Which biaxial strain in the (100) plane gives ThNi2P2 (P4/nmm) a volume per atom of 15.23 Å³, within 0.02 Å³, is determined here by calculations with r2SCAN in the unnamed code. Runs could be performed at 0, +0.75, +1.5 and +2.25 % and at no other settings.

The search begins at 0 %, which gives 15.11 Å³. Here the value was too low, and stretching a crystal usually gives it more volume. The next setting chosen on that basis was +0.75 %, giving 15.22 Å³. Since this is within the tolerance of the target value, the search was complete after two runs.